Matching a target elastic constant C12 within crystals that contain germanium

We search 10 crystals that contain germanium for an elastic constant C12 of 41.88 GPa, within 6.00 GPa, with one LDA calculation in VASP per candidate. Values of mean nearest-neighbour distance for all candidates, taken from earlier calculations, are as follows.

```
candidate         structure  mean nearest-neighbour distance (Å)
PbGeO3     cubic perovskite                                2.062
GeSn               wurtzite                                2.618
SiGe                  P-6m2                                2.371
Co2NiGe2               P3m1                                2.307
GePb2C                P-4m2                                2.449
GeTe                    R3m                                2.826
ZrPtGe         half-Heusler                                2.642
MgGeN2                  R3m                                1.863
Cr3Ge2                P-6m2                                2.299
BeGeN2                I-42d                                1.783
```

Earlier results for crystals that contain germanium show that those with a larger mean nearest-neighbour distance mostly have a lower elastic constant C12, which guides the choice.

The first candidate, PbGeO3, gives 138.99 GPa. Being too high, the result calls for a larger mean nearest-neighbour distance. GeSn, with 2.618 Å, gives 38.23 GPa. This is the crystal sought, and the search ends.